For CaTl2Si2 (P4mm), the biaxial strain in the (110) plane that gives a strain normal to the plane of 0.6 % within 0.1 % is determined with PBEsol, using VASP. Only the settings -1, -0.5, +0.5 and +1 % are available for runs.

A value of 0.3 % results from the initial run at -0.5 %.
The value obtained so far is too low. Since a crystal that is stretched in a plane usually gets thinner across it, -1 % was run next, and 0.6 % was obtained.
With this, 0.6 % is reached within the tolerance, and no further setting is tried.